Here is how I searched the 10 crystals with the rock-salt structure for one with a Young's modulus of 414 GPa, to within 10 GPa. Each Young's modulus was calculated separately with r2SCAN+SOC in the unnamed plane-wave code.

The following table gives the volume per atom of all the candidates, as found in earlier calculations.

```
candidate,volume per atom (Å³)
NbN,10.729
InAs,22.921
NbC,11.252
InP,20.703
SnTe,32.290
SnSe,27.176
InSb,28.272
SnS,24.444
InN,12.605
HfN,11.569
```

The choice was guided by earlier results for crystals with the rock-salt structure, where those with a larger volume per atom mostly have a lower Young's modulus.

For NbC, the first one I calculated, the result was 514 GPa. This was too high, which called for a larger volume per atom. I chose InN at 12.605 Å³, and the result was 275 GPa. The last two results, joined by a straight line, point to a volume per atom of about 11.818 Å³. Among the remaining crystals HfN is closest, with 11.569 Å³, and it gave 415 GPa. That makes this crystal the one being looked for, and the search stops here.